Among 10 crystals that contain germanium, one with a band gap of 0.461 eV is sought. The tolerance is 0.090 eV. Calculations run one by one with GPAW and PBEsol.

The following table shows the volume per atom for each candidate. The values come from earlier calculations.

```
candidate	volume per atom (Å³)
W4Si5Ge3 (Cm)	14.0
Si3Ge2 (Cm)	21.2
LaPt2SiGe (Pmm2)	18.5
CsGeBr3 (cubic perovskite)	32.6
MgGeN2 (P2_1/c)	12.5
Ti3NbSi2Ge2 (Pmmm)	15.2
SiGe6Sn (Cm)	23.9
GePbB2O6 (R-3)	11.0
Zn3SiGe2C3S3 (P31c)	14.6
GeSnO4 (P-4m2)	10.6
```

Among crystals that contain germanium, a larger volume per atom mostly goes with a smaller band gap. This rule comes from earlier results. It is used to pick the next candidate.

The search starts with CsGeBr3. The result is 0.308 eV. The result falls short. Next comes SiGe6Sn, with a smaller volume per atom of 23.9 Å³. The calculation gives 0.000 eV. The step to SiGe6Sn went the wrong way. The rule of thumb does not always hold. The volume per atom is one factor among others. A result that is too low calls for a smaller volume per atom. The candidate Si3Ge2 has 21.2 Å³. It yields 0.406 eV. This crystal meets the target of 0.461 eV. The search ends here.